We want the minimum direct gap of TiSiO4 (P2) to come to 3.991 eV, give or take 0.010 eV, and we look for the biaxial strain in the (100) plane that does this. Each run is an LDA calculation in GPAW 26.7.0. Before these calculations, the structures had been relaxed with PBEsol, which is not the method used for the values here. The available settings are -3, -1.5, 0, +1.5 and +3 %, and no others can be used for a run.

The first run, at +1.5 %, gives 3.920 eV.
We are below the target and need a second point to find the direction. At −1.5 % the result is 4.022 eV.
From the last two runs, a straight line suggests −0.6 %. We take the nearest available setting, 0 %, and obtain 3.988 eV.
This matches the target of 3.991 eV within the tolerance, so the search stops after three runs.

For reference, all of these runs are collected here in the order they were carried out.

\begin{tabular}{lr}
\hline
strain (\%) & minimum direct gap (eV) \\
\hline
1.5 & 3.920 \\
-1.5 & 4.022 \\
0 & 3.988 \\
\hline
\end{tabular}